The aim is a density of 13.77 g/cm³ for Hf (hcp), with a tolerance of 0.03 g/cm³. The required pressure is located by a series of PBE calculations in CP2K. The settings considered here are restricted to 0, 1.5, 3, 4.5 and 6 GPa.

At 0 GPa, a value of 13.10 g/cm³ is obtained. It is known that pressure raises the density. With the current value too low, the calculation was therefore repeated at 3 GPa, which yielded 13.46 g/cm³.

From a straight line through the two most recent results, the target is expected at about 5.6 GPa. The run is made at 6 GPa, the nearest available setting, and gives 13.79 g/cm³. The result is therefore sufficiently close to the target of 13.77 g/cm³, and no further runs were needed.